Which biaxial strain in the (001) plane gives SiGe2SnO8 (Cmm2) a density of 5.98 g/cm³, within 0.02 g/cm³? Calculations with PBE in VASP will tell us. Here the choice is fixed in advance: a run is possible at -2, -1, 0, +1 and +2 % and at no other setting.

At 0 %, the first calculation comes out at 5.82 g/cm³.

With the value too low, and given that stretching a crystal usually lowers its density, the next setting to try is -2 %. It gives 5.98 g/cm³.

So we are within the tolerance of the target and can stop here.